Target: a band gap of 1.0 eV, within 0.1 eV, among 8 crystals that contain selenium. Method: PBEsol in VASP, one candidate per run.

Before the search starts, the formation energy of the candidates is already available from earlier calculations. The values are collected here.

<table>
<tr><th>candidate</th><th>structure</th><th>formation energy (eV/atom)</th></tr>
<tr><td>ZnBeSe2</td><td>I-42d</td><td>−0.72</td></tr>
<tr><td>BaHg2Si2Se7</td><td>Pc</td><td>−0.57</td></tr>
<tr><td>ZnPb3SeS3</td><td>Pm</td><td>−0.43</td></tr>
<tr><td>AgAuSe</td><td>Cmcm</td><td>0.07</td></tr>
<tr><td>ZnBeSe2</td><td>R3m</td><td>−0.69</td></tr>
<tr><td>Ga2SeS2</td><td>Cc</td><td>−0.63</td></tr>
<tr><td>Zn3Hg3Te4Se2</td><td>Cm</td><td>−0.29</td></tr>
<tr><td>Pd2Sb2TeSe</td><td>P2_1</td><td>−0.41</td></tr>
</table>

A guide for the search comes from earlier results for crystals that contain selenium. Within this group, a higher formation energy mostly goes with a smaller band gap.

The first candidate is ZnPb3SeS3, with a band gap of 0.7 eV.

The value is too low, so the search turns to a lower formation energy: BaHg2Si2Se7, at −0.57 eV/atom, gives 1.1 eV.

The deviation is within the tolerance. The crystal sought has therefore been found after two runs.